### Searching among crystals that contain aluminium for a crystal with a target formation energy

Target: a formation energy of -0.5849 eV/atom, within 0.0500 eV/atom, among 12 crystals that contain aluminium. Method: PBEsol in ABINIT 10.8.3, one candidate per run.

The following table lists the candidates with their mean atomic mass, which is known beforehand.

| candidate | structure | mean atomic mass (u) |
|---|---|---|
| GaAlSb2 | P3m1 | 85.1 |
| Ti3AlN | Pm-3m | 36.9 |
| Al3InB2P6 | Cm | 33.6 |
| AlIn2AsP2 | Imm2 | 65.6 |
| AlCuWMo | F-43m | 92.6 |
| AlSe | I4/mmm | 53.0 |
| AlGaInAs3 | Cm | 72.7 |
| LuAlO3 | R3c | 50.0 |
| AlBN2 | Pmc2_1 | 16.5 |
| Al3PtRhRu | P4mm | 80.0 |
| AlCu2Ru | Heusler | 63.8 |
| AlInBN3 | P2_1 | 32.4 |

The choice of candidates is guided by a trend seen in earlier results for crystals that contain aluminium: where the mean atomic mass is higher, the formation energy is mostly higher as well.

Candidate 1 is AlCu2Ru, giving -0.0226 eV/atom. The result lies above the target, which points to a lower mean atomic mass. The next candidate is LuAlO3, with 50.0 u, and it gives -3.3485 eV/atom. The result lies below the target, which points to a higher mean atomic mass. The next candidate is AlSe, with 53.0 u, and it gives -0.5718 eV/atom. This crystal is the one that was looked for, so the search ends here.